### Finding the biaxial strain in the (0001) plane that gives Ga6In2Se5S3 (P3m1) the wanted volume per atom

At which biaxial strain in the (0001) plane does Ga6In2Se5S3 (P3m1) have a volume per atom of 23.76 Å³? We accept a deviation of 0.04 Å³. The calculations use r2SCAN+D3(BJ) in GPAW 26.7.0. The available settings are -2.25, -1.5, -0.75 and 0 %. No other values can be used.

First we calculate at −0.75 %. This gives 24.27 Å³. With −1.5 % we get 24.01 Å³. We chose this setting because the last value was too high and stretching a crystal usually gives it more volume. A linear estimate from the last two runs gives about −2.22 %. The nearest setting available is −2.25 %. There we get 23.75 Å³. We are close enough to 23.76 Å³ now, so we stop. In total we made three runs.